## The pressure needed for a chosen Young's modulus in CaSe (rock salt)

Target: a Young's modulus of 93 GPa for CaSe (rock salt), with a tolerance of 1 GPa. We vary the pressure and calculate each case with PBEsol in Quantum ESPRESSO 7.5. The settings we can actually compute are 0, 1, 2 and 4 GPa, and no others.

Run one, at 0 GPa: 86 GPa.
The first run used a setting at the end of the range. Its result was too low. Only settings on one side remain. The next run uses 2 GPa. It gives 94 GPa.
That is inside the tolerance. No further runs are needed.
An interpolation between the runs puts the exact target, 93 GPa, near 1.75 GPa.